Using FLEUR with WC, we search for the pressure at which the maximum atomic spin moment of FeNi3Si2 (P-3m1) equals 0.63 μB within 0.01 μB. Each crystal structure was first relaxed with PBE, and the calculations were then performed on the relaxed structures. The set of available settings is limited to 0, 3, 6 and 12 GPa.

Starting at 0 GPa, we obtain 0.90 μB. At the extreme setting the value is too high. With no setting further out to try, the search has to continue on the opposite side, and 3 GPa is the next candidate. Its result is 0.81 μB.

Not far enough yet, so the next run goes further, to 6 GPa. The result is 0.74 μB. A linear estimate from the last two runs puts the target at about 10.7 GPa. The nearest setting we can use is 12 GPa, giving 0.63 μB. This is within the tolerance, so the search stops here.